At which share of Si replaced by Ge does the band gap of Si3SnO8 (C2/m) come to 3.31 eV, within 0.10 eV? This is answered by PBEsol calculations carried out in VASP. Runs are restricted to 0, 33.3, 66.7 and 100 %, and no other settings can be used.

The calculation at 100 % yields 1.21 eV. The opening run at the outermost setting gave too low a value. The search was accordingly continued on the only side left, with 33.3 %, for which 2.46 eV was obtained. Not far enough yet. The next run is made further on, at 0 %, and gives 3.32 eV. Since the target is reached within the tolerance, the search is complete.